Which of 17 films with (110) faces has an ionisation energy of 9.1 eV, within 0.1 eV? Candidates are calculated one after another with HSE06@PBE in GPAW. The geometries used here come from an earlier relaxation with PBE. Known values of the band gap from earlier calculations are collected for all candidates here.

| candidate | crystal structure | film | band gap (eV) |
|---|---|---|---|
| HfSiO4(110) | I4_1/amd | 4.7 Å | 5.7 |
| ZnBeSe2(110) | I-42d | 7.8 Å | 3.6 |
| SnSeS(110) | Imma | 5.4 Å | 1.7 |
| Cs2HgO2(110) | I4/mmm | 9.6 Å | 3.6 |
| ZnTe(110) | zinc blende | 8.7 Å | 2.5 |
| AgPS3(110) | C2/m | 11.3 Å | 2.7 |
| BaTe(110) | rock salt | 7.5 Å | 1.6 |
| Y2Si2O7(110) | C2/m | 5.4 Å | 5.4 |
| GaN(110) | zinc blende | 8.0 Å | 2.6 |
| CdTe(110) | zinc blende | 9.4 Å | 2.0 |
| InAgS2(110) | I-42d | 6.3 Å | 2.5 |
| SiS2(110) | I-42d | 10.0 Å | 3.6 |
| Ga2InP3(110) | Cmc2_1 | 11.7 Å | 2.2 |
| InP(110) | – | 13 Å, P at the surface | 1.6 |
| MgTe(110) | zinc blende | 6.9 Å | 3.1 |
| MgSiN2(110) | I-42d | 4.9 Å | 3.2 |
| SnSe2(110) | I-42d | 22.3 Å | 2.0 |

Earlier results for films with (110) faces show that those with a larger band gap mostly have a higher ionisation energy. This guides the choice among the candidates.

1. The search opens with Y2Si2O7(110), whose ionisation energy comes out as 7.4 eV.
2. The value is below the target. A candidate with a larger band gap, HfSiO4(110) at 5.7 eV, gives 9.1 eV.

This crystal matches the target of 9.1 eV and is the one that was looked for. The search ends after two runs.